# Biaxial strain in the (001) plane as a means of setting the mean nearest-neighbour distance of GeSnSeS3 (Ima2)

At which biaxial strain in the (001) plane does the mean nearest-neighbour distance of GeSnSeS3 (Ima2) reach 2.461 Å, within 0.001 Å? This was determined by PET-OMAD-S calculations in UPET. Only the following settings can be computed: -1.5, 0, +1.5 and +3 %.

The search begins at 0 %, where the result is 2.471 Å. The result up to this point is too high. Given that stretching a crystal usually moves its atoms apart, the setting −1.5 % is taken next, and it gives 2.461 Å. The result is within the tolerance, so no further runs are needed. The search required two runs in total.